We determine the biaxial strain in the (001) plane at which the density of NbGe2 (I4/mmm) reaches 8.416 g/cm³ to within 0.020 g/cm³, using HISS calculations in the unnamed plane-wave code. No settings other than -1.5, -0.75, 0, +0.75 and +1.5 % were included in the calculations.

The first calculation, at 0 %, gives 8.308 g/cm³.

The present value is too low. Because stretching a crystal usually lowers its density, the appropriate next setting is -0.75 %, and this yields 8.406 g/cm³. The result agrees with 8.416 g/cm³ to within the tolerance, so the search ends here, after two runs in total.